# Searching crystals of space group I-42m that contain oxygen for one with the wanted minimum direct gap

The question was which of these 10 crystals of space group I-42m that contain oxygen reaches a minimum direct gap of 1.739 eV, give or take 0.100 eV. I worked through them one by one with PBEsol in GPAW.

Here is the formation energy for each candidate, taken from earlier calculations:

<table>
<tr><th>candidate</th><th>formation energy (eV/atom)</th></tr>
<tr><td>NaLaHf2O6</td><td>-3.26</td></tr>
<tr><td>Hf3SnO8</td><td>-3.06</td></tr>
<tr><td>K3TaO8</td><td>-1.49</td></tr>
<tr><td>Sc2ZrPbO6</td><td>-2.86</td></tr>
<tr><td>BaSrHf2O6</td><td>-3.40</td></tr>
<tr><td>KYSn2O6</td><td>-2.16</td></tr>
<tr><td>CsLuSn2O6</td><td>-1.97</td></tr>
<tr><td>CsYSn2O6</td><td>-2.02</td></tr>
<tr><td>Hf3TiO8</td><td>-3.42</td></tr>
<tr><td>SrZrAl2O6</td><td>-3.09</td></tr>
</table>

Among crystals of space group I-42m that contain oxygen, a higher formation energy has mostly gone with a smaller minimum direct gap in earlier results. I let that steer which candidate to try.

The first crystal I calculated was BaSrHf2O6, which gave 3.882 eV. That was too high. I tried KYSn2O6 next, with a formation energy of -2.16 eV/atom, which is higher, and found 1.799 eV. That makes this the crystal I was after, matching 1.739 eV closely enough.